At which strain along [100] under uniaxial stress does the density of LaHfNO2 (I2_12_12_1) reach 8.769 g/cm³, within 0.005 g/cm³? r2SCAN calculations in VASP are used to find out. Only -1, -0.5, 0, +0.5 and +1 % can be used as settings for the runs.

The first run, at +1 %, gives 8.697 g/cm³. Because stretching a crystal usually lowers its density, a value that is too low points to +0.5 % as the next setting. That run gives 8.722 g/cm³.

A straight line through the last two runs reaches the target at about -0.44 %. The nearest available setting is -0.5 %, which gives 8.772 g/cm³. That matches the target of 8.769 g/cm³ within the tolerance, and the search stops here.

The table gives every run in the order of execution.

| strain (%) | density (g/cm³) |
|---|---|
| 1 | 8.697 |
| 0.5 | 8.722 |
| -0.5 | 8.772 |